Here the aim is to adjust the pressure until the lattice parameter a of Hf2TiVO8 (Pmm2) comes within 0.0007 Å of 3.8383 Å. Each run is a calculation with PBEsol in SIESTA. Only the settings 0, 1.5, 3 and 4.5 GPa are available for the calculations.

We begin at 3 GPa and obtain 3.8346 Å.

The current value is too low. From physics we expect the following: pressure usually shortens the lattice parameters. Following this, we continue with 1.5 GPa and obtain 3.8386 Å.

Since this value is close enough to the target of 3.8383 Å, the search is complete. It took two runs.

Interpolating between the calculated points, we expect exactly 3.8383 Å at about 1.61 GPa.